Among 14 crystals of space group R3m, a crystal with a band gap of 1.257 eV, within 0.200 eV, was sought by calculating the band gap of one candidate after another with r2SCAN+D3(BJ) in VASP.

Each candidate's mean atomic mass, which is known in advance, appears in the following table.

```
candidate    mean atomic mass (u)
MoH3F3                         22
GaAlAs2                        62
NbTeS                          84
AlIn3P4                        62
MoTeS                          85
Bi2Sb2Te5Se                   138
CSO                            20
Bi4Te3S3                      131
Ca3AsPO8                       27
WTeS                          114
MgZnBrN                        46
InSbTe2Se                     114
GaTe                           99
In8SeS7                        76
```

In earlier results for crystals of space group R3m, the band gap mostly falls as the mean atomic mass rises, and this relation guided which candidate came next. For WTeS, the first crystal calculated, the band gap is 0.746 eV. The value being too low, the search turns to GaTe, which has a lower mean atomic mass (99 u). Its calculated value is 0.627 eV. The value for GaTe departs from the expected trend, and the mean atomic mass is therefore not all that counts. Since the value falls short of the target, the next candidate is NbTeS, whose mean atomic mass is lower at 84 u. Its result is 0.000 eV. For NbTeS, the value went in the opposite direction to that expected, so the mean atomic mass alone does not determine the outcome. Since the value falls short of the target, the next candidate is GaAlAs2, whose mean atomic mass is lower at 62 u. Its result is 1.411 eV. This crystal is therefore the one that was sought, and the search ended there.